Finding the biaxial strain in the (10-10) plane at which the maximum zone-centre phonon frequency without LO shift of GaInSb2 (P3m1) is 215 cm⁻¹, within 1 cm⁻¹, took several PET-MAD-S 1.6 calculations in UPET 0.3.1, which I describe below. The settings open to us are -3, -2, -1 and 0 %, and no other values can be run.

My starting point was 0 %, and the result there was 205 cm⁻¹. Because the run at the end of the range already gave too low a value, the remaining candidates all lay on one side of it. Of those, -1 % was next, and it gave 210 cm⁻¹. From a linear estimate based on the last two runs, the target should lie near -2.0 %, so I went to the nearest available setting, -2 %, and got 215 cm⁻¹. This run, at -2 %, gave 215 cm⁻¹, which is close enough to 215 cm⁻¹, and so three runs were enough.